**A target work function among films with (101) faces**

The aim is to find, among 16 films with (101) faces, one with a work function of 4.60 eV to within 0.08 eV. Each candidate was calculated in turn with r2SCAN in the unnamed code.

The table gives the mean nearest-neighbour distance of each candidate, taken from earlier calculations.

| candidate | crystal structure | film | mean nearest-neighbour distance (Å) |
|---|---|---|---|
| Co2SiSn3(101) | – | 8 Å, Si at the surface | 2.460 |
| Sc3AlCu2(101) | P4/mmm | 6.1 Å | 2.669 |
| Th2Ag(101) | I4/mcm | 11.3 Å | 3.087 |
| Ta3WMo2(101) | P4/mmm | 12.1 Å | 2.712 |
| Th4AgAu(101) | – | 9 Å, Au at the surface | 3.064 |
| VO2(101) | rutile | 4.8 Å | 1.769 |
| TiAu4(101) | I4/m | 16.9 Å | 2.761 |
| CuO(101) | P4_2/mmc | 7.7 Å | 1.854 |
| Ti2Pd(101) | I4/mmm | 5.9 Å | 2.678 |
| V8Pt(101) | I4/mmm | 5.7 Å | 2.422 |
| Ti2MoGe2(101) | P4/mbm | 12.3 Å | 2.530 |
| V8Au(101) | I4/mmm | 8.7 Å | 2.435 |
| TaSn2(101) | I4/mcm | 8.6 Å | 2.782 |
| Nb8Au(101) | I4/mmm | 9.5 Å | 2.721 |
| CoIrSi4(101) | P4/mmm | 12.8 Å | 2.285 |
| Hf3Si2(101) | P4/mbm | 6.4 Å | 2.597 |

For films with (101) faces, earlier results show that a larger mean nearest-neighbour distance mostly goes with a smaller work function. The choice of candidate follows this.

Starting with Ta3WMo2(101), we obtain 3.83 eV.

That is too low, so next is a crystal with a smaller mean nearest-neighbour distance: CoIrSi4(101), at 2.285 Å. It gives 5.15 eV.

From the last two runs, a linear estimate points to a mean nearest-neighbour distance of about 2.463 Å. Co2SiSn3(101), with 2.460 Å, is closest among the rest and yields 4.64 eV.

That identifies the crystal sought, and no further candidates are needed.